Adjusting strain along [100] under uniaxial stress to reach a target density in HfNb5N6 (C2/m)

At which strain along [100] under uniaxial stress does the density of HfNb5N6 (C2/m) come to 9.188 g/cm³, to within 0.004 g/cm³? This question is addressed through PBE calculations carried out in the unnamed code. Runs are possible at -1.5, -0.75, 0, +0.75 and +1.5 % and at no other settings.

The initial run was made at 0 % and produced 9.142 g/cm³. It is established that stretching a crystal usually lowers its density. Given that the value so far is too low, the next setting to examine is -0.75 %, and its result is 9.165 g/cm³. A straight line through the last two runs reaches the target at about -1.50 %. The nearest available setting is -1.5 %, which gave 9.188 g/cm³. The search is therefore complete, having required three runs in total.

The following table records each of these runs in the sequence in which it was performed.

| strain (%) | density (g/cm³) |
|---|---|
| 0 | 9.142 |
| -0.75 | 9.165 |
| -1.5 | 9.188 |